This search looks for the strain along [001] under uniaxial stress that brings the volume per atom of WMoP2I2 (Pmc2_1) to 22.18 Å³ within 0.02 Å³. All runs use rev-vdW-DF2 in VASP. At present, the calculations can be carried out at -1, 0, +1 and +2 % only.

At -1 %, the first result is 22.07 Å³.

Our value at this stage is too low, and stretching a crystal usually gives it more volume. The next setting is therefore 0 %, with a result of 22.15 Å³.

Not far enough yet. Continuing in the same direction to +2 % gives 22.36 Å³.

The target lies between the results at 0 % and +2 %, so the next run is at +1 %, in between. It gives 22.24 Å³.

Neither 0 % nor +1 % is close enough, although these neighbouring settings give results on either side of 22.18 Å³. Of the two, 0 % is closer, at 22.15 Å³. A linear estimate between them reaches the target at roughly +0.3 %.